**Searching crystals of space group P-3m1 for a chosen net spin moment per atom**

Among 11 crystals of space group P-3m1, we looked for one with a net spin moment per atom of 0.949 μB, allowing 0.020 μB, and evaluated the candidates one by one with WC in FLEUR MaX-R8.1. Before the calculations, the structures were relaxed with a different method, PBEsol.

Earlier calculations provide the density of states near the Fermi level for the candidates, as summarised in the table.

```json
[
  {"candidate": "SrMn2As2", "DOS within 0.2 eV of the Fermi level (states/eV per atom)": 0.73},
  {"candidate": "CaMn2P2", "DOS within 0.2 eV of the Fermi level (states/eV per atom)": 0.67},
  {"candidate": "HfCrN2", "DOS within 0.2 eV of the Fermi level (states/eV per atom)": 0.34},
  {"candidate": "VMnSb2", "DOS within 0.2 eV of the Fermi level (states/eV per atom)": 0.87},
  {"candidate": "SrMn2P2", "DOS within 0.2 eV of the Fermi level (states/eV per atom)": 0.68},
  {"candidate": "BaMn2P2", "DOS within 0.2 eV of the Fermi level (states/eV per atom)": 0.72},
  {"candidate": "Pr2SeO2", "DOS within 0.2 eV of the Fermi level (states/eV per atom)": 3.38},
  {"candidate": "MnFe3Co2", "DOS within 0.2 eV of the Fermi level (states/eV per atom)": 1.00},
  {"candidate": "Fe2N", "DOS within 0.2 eV of the Fermi level (states/eV per atom)": 1.07},
  {"candidate": "Co2Rh", "DOS within 0.2 eV of the Fermi level (states/eV per atom)": 1.05},
  {"candidate": "Pr2TeO2", "DOS within 0.2 eV of the Fermi level (states/eV per atom)": 3.43}
]
```

The choice is guided by earlier results for crystals of space group P-3m1, in which a higher density of states near the Fermi level mostly came with a larger net spin moment per atom.

A first calculation for VMnSb2 yields a net spin moment per atom of 1.052 μB. The value is above the target, and the next candidate therefore has a lower density of states near the Fermi level. For SrMn2P2, with 0.68 states/eV per atom, the result is 0.704 μB. A straight line through the last two results puts the target at a density of states near the Fermi level of about 0.81 states/eV per atom. Of the remaining candidates, SrMn2As2 (0.73 states/eV per atom) comes nearest, and it gives 0.936 μB. The target, 0.949 μB, is thus matched within the tolerance, and the search ends with this crystal after three runs.